# Finding a target effective electron mass among crystals of 5 elements

Which of 8 crystals of 5 elements has an effective electron mass of 0.14 mₑ, within 0.03 mₑ? To find out, the effective electron mass is calculated with TASK in GPAW for one candidate at a time. These calculations start from structures relaxed with HSE06, not with the method used for the properties themselves. The table below lists the minimum direct gap of each candidate, as known from earlier calculations.

```
candidate,structure,minimum direct gap (eV)
CuAgHgSiS4,I-4,1.09
MgCuAgSiS4,I-4,2.91
Cu2GePbSe2S2,C2,1.62
CaCu2GeSe2S2,C2,1.95
CdCuAgSiTe4,I-4,1.13
ZnCuAgSiS4,I-4,2.31
CdCu2GeSe2S2,C2,0.92
MgCu2GeSe2S2,C2,1.36
```

We know from earlier results that, within crystals of 5 elements, a larger minimum direct gap usually comes with a larger effective electron mass, and we let this guide the choice.

Our first calculation is for Cu2GePbSe2S2, and the result is 1.48 mₑ.

Too high. Following the rule of thumb, we move to a smaller minimum direct gap and calculate CdCu2GeSe2S2 (0.92 eV), which gives 0.15 mₑ.

The result agrees with the target within the tolerance, so the search ends with this crystal.